There are 8 crystals of four elements to choose from. We want a band gap of 1.339 eV, with a tolerance of 0.080 eV. VASP 6.6.1 computes one candidate at a time with B3LYP.

The table gives the mean nearest-neighbour distance for each candidate. These values come from earlier calculations.

```
candidate	structure	mean nearest-neighbour distance (Å)
Al4SeCN2	I-42m	2.005
ScCdPS	R3m	2.527
AlCdPS	R3m	2.393
Al4CN2O	I-42m	1.911
LiTa2AgO6	R3	1.997
InCdPS	R3m	2.573
MgCd2Se2S	P3m1	2.783
Mg2SiPbP4	I-4	2.395
```

Earlier results for crystals of four elements show a pattern. Those with a larger mean nearest-neighbour distance mostly have a smaller band gap. This guides the choice.

The search begins with ScCdPS. It gives 3.081 eV.

The result lies above the target. So we move to a larger mean nearest-neighbour distance. MgCd2Se2S, with 2.783 Å, gives 1.347 eV.

The result meets 1.339 eV. So this crystal is the answer.